Finding the right share of S replaced by O for a chosen volume per atom in Li2S (antifluorite)

The task is to find the share of S replaced by O at which Li2S (antifluorite) has a volume per atom of 14.913 Å³, within 0.400 Å³, using PBEsol calculations in ABINIT. Here the choice is restricted: a run can be set up at 0, 25, 50, 75 and 100 %, but nowhere else.

A first calculation is made at 25 %. It returns 13.175 Å³. This lies below the target. A second run at 75 % is needed to find the direction, and it gives 9.711 Å³. That move led away from the target. Turning around, a run at 0 % yields 15.070 Å³. That is within the tolerance, so the search ends after three runs.

All the runs mentioned so far appear in the table below, listed in the order in which they were made.

```
share replaced (%)  volume per atom (Å³)
25                                13.175
75                                 9.711
0                                 15.070
```